Task: find the pressure at which the change in volume per atom of BaO2 (I4/mmm) reached -5.4 %, within 0.3 %. Calculations were run with PBEsol in Quantum ESPRESSO. Settings available for the runs: 2.5, 5, 7.5 and 10 GPa. Nothing in between could be run.

Started at 7.5 GPa. Result: -7.5 %.

Since the value was too low and one run gave no direction, the next run was placed at 10 GPa. Result: -9.4 %.

The last two results, joined by a straight line, put the target near 4.7 GPa. The next run was at 5 GPa, the closest available, and gave -5.3 %.

That met the target within the tolerance. The search was closed after three runs.